### Screening crystals that contain sodium for a target density

PBEsol calculations in SIESTA, one candidate at a time, are used to find which of 12 crystals that contain sodium reaches a density of 4.315 g/cm³ within 0.200 g/cm³. Already known for all candidates is the mean atomic mass, shown below.

```
candidate	structure	mean atomic mass (u)
Na2GePbS4	C2/m	56.76
NaScSn	half-Heusler	62.22
NaCuHgTe2	P-4m2	108.47
Na2AlBC2	P-6m2	17.97
NaLi3H4	Pm-3m	5.98
NaMg2AlSe4	I-42m	51.81
Na3TlTe3	Pm-3m	93.74
KNaNb2S6	Pmm2	44.03
NaLaTa2O6	P4/mmm	61.98
NaLiTa2O4	P-3m1	56.98
NaSb	Fd-3m	72.38
Na3Sb	P6_3/mmc	47.68
```

Guided by earlier results, in which crystals that contain sodium with a higher mean atomic mass mostly show a higher density, the search proceeds accordingly. First, Na3Sb is calculated: 2.726 g/cm³. Too low. A higher mean atomic mass is needed, so NaScSn (mean atomic mass 62.22 u) is calculated, giving 4.097 g/cm³. Since the value lies below the target, we turn to NaSb, whose mean atomic mass is higher at 72.38 u. It gives 4.389 g/cm³. This crystal fulfils the requirement, and the search is complete after three runs.